Search for the strain along [001] under uniaxial stress at which Ba2TaBiO6 (C2/m) reaches a set volume per atom

The question is at which strain along [001] under uniaxial stress the volume per atom of Ba2TaBiO6 (C2/m) reaches 15.746 Å³, within 0.006 Å³. I answer it with HSE06 calculations in VASP. I can run the calculations only at the following settings: -0.75, 0, +0.75 and +1.5 %.

I begin with a run at 0 % and obtain 15.669 Å³. So far the value is too low. It is known that stretching a crystal usually gives it more volume. I therefore choose +0.75 % as the next setting and obtain 15.709 Å³. I estimate the target at about +1.44 % with a straight line through the previous two runs. Running at +1.5 %, the nearest setting, I obtain 15.750 Å³. With this the target is met, and I close the search after three runs.